## Screening crystals that contain lanthanum for a chosen volume per atom

Goal: among 11 crystals that contain lanthanum, find one whose volume per atom is 18.6 Å³ within 0.8 Å³. Calculations use PBE in VASP 6.6.1, one crystal at a time.

We already have the mean atomic mass for each crystal, listed below.

```
candidate   structure  mean atomic mass (u)
La2Os       CdI2 type                   156
La2HfO2         P-6m2                    98
La3YO2         P4/mmm                    90
Na3La2P3          R32                    55
La3N2          P4/mmm                    89
CsLa5          P6/mmm                   138
NaLaMnMoO6         P1                    41
LaTe4           F-43m                   130
La6N               P1                   121
La3F            Fm-3m                   109
La2GaP3        I4/mmm                    73
```

We use a trend from earlier results for crystals that contain lanthanum: where the mean atomic mass is higher, the volume per atom is mostly larger. We start with La2Os, which gives 34.1 Å³. Too high. Next is La2HfO2, whose mean atomic mass is lower, at 98 u. The result is 24.9 Å³. A line through the last two points suggests a mean atomic mass of roughly 58 u. Among those left, Na3La2P3 is closest at 55 u and gives 23.5 Å³. The value is above the target. We move to a lower mean atomic mass and try NaLaMnMoO6 (41 u), which gives 14.9 Å³. Summary: no hit. Expected mean atomic mass: between 41 u and 55 u, based on the results and the search rule. Untried candidates in that range: none. Closest result: NaLaMnMoO6, with 14.9 Å³.